This section finds the biaxial strain in the (110) plane giving TiAg (P4/nmm) a density of 7.59 g/cm³, within 0.01 g/cm³, using r2SCAN calculations in VASP. Runs exist for -0.8, 0, +0.8 and +1.6 % only. Other settings are not covered.

At 0 %, the first calculation yields 7.54 g/cm³. Value so far: too low. Physically, stretching a crystal usually lowers its density. The search therefore moves to −0.8 %, with the result 7.59 g/cm³. The result matches 7.59 g/cm³ within the tolerance. The search ends after two runs.